**Which biaxial strain in the (0001) plane brings CsTlPb2F6 (R3) to the target band gap?**

Using PBE in CP2K 2026.2, we look for the biaxial strain in the (0001) plane at which CsTlPb2F6 (R3) has a band gap of 3.37 eV, give or take 0.01 eV. The settings we can compute are limited to -1, -0.5, 0, +0.5 and +1 %.

Our first run is at 0 % and gives 3.41 eV.

The result is too high, and with just one run the direction is unclear. We therefore try -0.5 %, which gives 3.37 eV.

That falls within the tolerance, which finishes the search after two runs.